Our task is to find, among 16 crystals of space group Pmmm, a crystal whose bulk modulus is 39 GPa, within 5 GPa. Each candidate is calculated in turn with PET-OMAD-S, using UPET 0.3.1. Below is the volume per atom of each candidate, taken from earlier calculations.

| candidate | volume per atom (Å³) |
|---|---|
| MgScB4 | 9.63 |
| Nb3Al5 | 16.06 |
| HfMoO4F2 | 15.46 |
| ZrTi2VSi4 | 14.59 |
| Pt3SnS4 | 20.17 |
| Ca6As2Br3Cl3 | 27.52 |
| Sn8Te7S | 30.06 |
| Al5Cu | 15.17 |
| MoSnO4F2 | 15.14 |
| Pt3GeS4 | 19.26 |
| Pt3PbS4 | 20.95 |
| ZrVPd2Si4 | 14.16 |
| Hf2TaNbSi4 | 16.31 |
| MgTiB4 | 8.85 |
| ZrTaGe2 | 17.53 |
| Hf3TiC4 | 11.72 |

Among crystals of space group Pmmm, a larger volume per atom has mostly gone together with a lower bulk modulus in earlier results, and this guides our choice.

1. The search opens with MgTiB4. Its bulk modulus is 175 GPa.
2. This is too high, so we turn to a crystal with a larger volume per atom: Pt3PbS4, whose volume per atom is 20.95 Å³. It gives 84 GPa.
3. By a straight-line estimate, we want a volume per atom of about 26.93 Å³. The remaining candidate closest to this is Ca6As2Br3Cl3, at 27.52 Å³, and it gives 39 GPa.

This is the crystal we were looking for, and the search ends here after three runs.